This search fixes the biaxial strain in the (001) plane for which TaNb4N5 (Cm) reaches a strain normal to the plane of -1.72 %, give or take 0.20 %. Calculations: r2SCAN, VASP 6.6.1. The setup allows runs at -3, -1.5, +1.5 and +3 % and at no other settings.

At -1.5 % the calculation returns 0.95 %.

The value so far is too high. Since a crystal that is stretched in a plane usually gets thinner across it, the next run moves to +1.5 %, which gives -0.86 %.

From the last two runs a straight line gives roughly +2.9 %. We take +3 % as the nearest setting. Result: -1.67 %.

That is within the tolerance. The search takes three runs in total.